### Finding a crystal with a given density among crystals of space group R-3m

The goal is a density of 7.37 g/cm³, within 0.20 g/cm³, among 9 crystals of space group R-3m. Each candidate is calculated in turn, using PBEsol+D3(BJ) in VASP. For guidance, the known mean atomic mass of every candidate is listed here.

```
candidate,mean atomic mass (u)
CoO,37
CdSnTe2,122
As,75
NaHF2,15
Bi2Te3,160
PtTe,161
Bi,209
Bi2Se3,131
BiTe,168
```

Guiding the search is a trend seen earlier in crystals of space group R-3m, whose members with a higher mean atomic mass mostly show a higher density. We start with Bi2Te3, which gives 8.35 g/cm³. Too high. Moving to a lower mean atomic mass, we try Bi2Se3 (131 u) and get 8.17 g/cm³. Above target, so we choose a lower mean atomic mass. CdSnTe2 (122 u) gives 7.27 g/cm³. The search is therefore over: this crystal meets 7.37 g/cm³.